We look for the biaxial strain in the (0001) plane that gives CaLiGaAs2 (P3m1) a maximum zone-centre phonon frequency without LO shift of 374.10 cm⁻¹, within 2.00 cm⁻¹, using SevenNet-l3i5+D3(BJ) calculations in SevenNet. For this exercise, the available settings are limited to -3.6, -2.4, -1.2 and 0 %.

A first calculation at 0 % yields 361.70 cm⁻¹. Since the starting setting was an extreme one and its result came out too low, the search can only move in one direction. Trying −2.4 % gives 388.25 cm⁻¹.

A straight line through the last two runs reaches the target at about −1.1 %. The nearest available setting is −1.2 %, which gives 374.13 cm⁻¹. That is close enough to 374.10 cm⁻¹ to lie within the tolerance, so the search stops after three runs.